Crystals that contain cadmium screened for elastic constant C11

Among 8 crystals that contain cadmium, the target is an elastic constant C11 of 70.78 GPa to within 0.40 GPa. Calculations use bond-order in LAMMPS 22 Jul 2025 and treat one candidate at a time. Values of mean nearest-neighbour distance from earlier calculations are available for all candidates and are shown in the following table.

| candidate | structure | mean nearest-neighbour distance (Å) |
|---|---|---|
| Cd2TeSe | R3m | 2.662 |
| Cd2TeSe | P3m1 | 2.663 |
| Cd5Te4Se | R3m | 2.744 |
| CdTe | wurtzite | 2.808 |
| Zn4CdTe5 | R3m | 2.625 |
| ZnCd4Te5 | R3m | 2.745 |
| ZnCdTe2 | P3m1 | 2.667 |
| CdTe | zinc blende | 2.808 |

Within crystals that contain cadmium, earlier results link a larger mean nearest-neighbour distance to a lower elastic constant C11 in most cases. Candidates are chosen with this in mind.

For CdTe (wurtzite), the first candidate, the elastic constant C11 comes out at 59.36 GPa. To bring the value up, ZnCdTe2 is chosen for its smaller mean nearest-neighbour distance of 2.667 Å. It yields 67.74 GPa. Since the value is below the target, the next candidate has a smaller mean nearest-neighbour distance: Zn4CdTe5 at 2.625 Å, giving 73.53 GPa. Joining the last two results by a straight line gives a mean nearest-neighbour distance of roughly 2.645 Å. Among those left, Cd2TeSe (R3m) is nearest at 2.662 Å. It yields 68.33 GPa. No untried candidate has a mean nearest-neighbour distance between 2.625 Å and 2.662 Å, the range that the results and the search rule point to. The search therefore ends without a result after four runs. The closest computed value was Cd2TeSe (R3m)'s, 68.33 GPa.